Which of 12 crystals of space group Cm has a band gap of 1.785 eV within 0.070 eV? Band gap is calculated one candidate at a time with PW91 in SIESTA. Prior structure relaxation: PBE. Already known mean atomic mass per candidate:

| candidate | mean atomic mass (u) |
|---|---|
| ScGa3O6 | 35.0 |
| Ta3Nb3As2P4 | 91.3 |
| GaIn3As4 | 89.2 |
| MgZnSn2O6 | 42.3 |
| Pd2GeBi | 123.6 |
| GaIn3Bi4 | 156.3 |
| Si9Ge5 | 44.0 |
| GaIn3Sb4 | 112.7 |
| ScAl3In2N6 | 36.6 |
| Zn4Cd4Te7S | 102.3 |
| Al6Sb3As2P | 59.0 |
| GaIn3P4 | 67.3 |

For crystals of space group Cm, earlier results link a higher mean atomic mass mostly to a smaller band gap. The choice of candidates follows this.

GaIn3P4 first. Its band gap comes out as 0.592 eV. Since the target is undershot, the next candidate is ScGa3O6, whose mean atomic mass is lower at 35.0 u, and it returns 2.431 eV. By a straight line through the last two results, the target lies near a mean atomic mass of 46.3 u. Si9Ge5, at 44.0 u, comes nearest and gives 0.578 eV. A straight line through the last two results gives a mean atomic mass of about 38.1 u. The nearest candidate left, ScAl3In2N6 with 36.6 u, gives 1.762 eV. Match found after four runs: this crystal meets 1.785 eV within tolerance.